## The minimum direct gap of crystals that contain selenium and the search for a target value

The task is to find, among 13 crystals that contain selenium, a crystal with a minimum direct gap of 0.824 eV within 0.090 eV. We calculate one candidate after another with r2SCAN+rVV10, using VASP. We first relax all structures with r2SCAN and then carry out the calculations on them.

We already know the mean atomic mass of all candidates, as the following table shows.

| candidate | structure | mean atomic mass (u) |
|---|---|---|
| ZnIn4CdSe8 | C2 | 90.63 |
| ZnCd5SeS5 | P2 | 72.23 |
| Cd2TeSe | P-4m2 | 107.85 |
| HgSe | P3_121 | 139.78 |
| Mg2SeS | P4/mmm | 39.91 |
| GeSnTeSe | R3m | 99.48 |
| LaCuSeO | P4/nmm | 74.36 |
| Ge2SeS | P4/nmm | 64.07 |
| Cd4Te3Se | P3m1 | 113.93 |
| LiInSeS | I2_12_12_1 | 58.20 |
| ScCu3Se3 | R-3 | 67.50 |
| Cd2Pb3Te3Se2 | Cm | 138.72 |
| Mg5SeS4 | C2/m | 32.87 |

To choose the next candidate, I rely on earlier results for crystals that contain selenium: those with a higher mean atomic mass mostly have a smaller minimum direct gap.

For the first candidate, LaCuSeO, we obtain 1.856 eV.

Because the result is too high, we move to a higher mean atomic mass and choose Cd4Te3Se (113.93 u). Its result is 0.775 eV.

That is close enough to 0.824 eV, and the search ends with this crystal.